Searching point defects in crystals that contain sulfur for a given change in volume per atom

Which of 8 point defects in crystals that contain sulfur has a change in volume per atom of 1.1 %, within 0.1 %? The change in volume per atom is calculated with PBE+D4 in CP2K 2026.2, one candidate at a time. Below is the distance to the site's neighbours for each candidate, as found in earlier calculations.

\begin{tabular}{lrrr}
\hline
candidate & crystal structure & defect & mean distance to neighbours (Å) \\
\hline
Cd4TeSe2S & Pmm2 & 12.5\% P & 2.501 \\
Cd4TeS3 & P-43m & P-doped, cell of 32 atoms & 2.516 \\
Sr4Se3S & R-3m & I-doped, cell of 32 atoms & 3.269 \\
Cd4SeS3 & P3m1 & 6.25\% In & 2.564 \\
SbSBr & Pnma & Se-doped, cell of 24 atoms & 2.739 \\
Zn3Cd2SeS4 & R3m & Br-doped, cell of 30 atoms & 2.694 \\
LiGaS2 & R3m & 7.14\% Br & 2.713 \\
ZnHgTeS & R3m & Bi-doped, cell of 28 atoms & 2.706 \\
\hline
\end{tabular}

The choice is guided by earlier results for point defects in crystals that contain sulfur: where the distance to the site's neighbours is larger, the change in volume per atom is mostly larger as well. Br-doped Zn3Cd2SeS4 comes first. Its change in volume per atom is 3.3 %. Too high. Next comes P-doped Cd4TeS3, with a smaller distance to the site's neighbours of 2.516 Å. Result: −0.1 %. By a straight line through the two latest results, the target lies near a distance to the site's neighbours of 2.579 Å. Cd4SeS3 with 6.25% In, at 2.564 Å, is nearest and gives 1.1 %. A match. Search finished after three runs.